This page tracks a search for the biaxial strain in the (001) plane that brings the minimum direct gap of Ga3In5O12 (P1) to 1.105 eV within 0.010 eV, with each run done in CP2K 2026.2 at the LDA level. Before these calculations, all structures were relaxed with PBE. Because runs can only be done at -1, 0, +1 and +2 %, the question has to be settled at one of these settings.

The search begins at 0 %, where the value is 1.050 eV. The value is too low, and one run cannot show which direction helps, so we add a run at +1 %, giving 0.957 eV. A linear estimate based on the last two runs suggests about −0.6 %, so the next run is at −1 %, which comes out at 1.102 eV. This meets the tolerance, and the search is finished.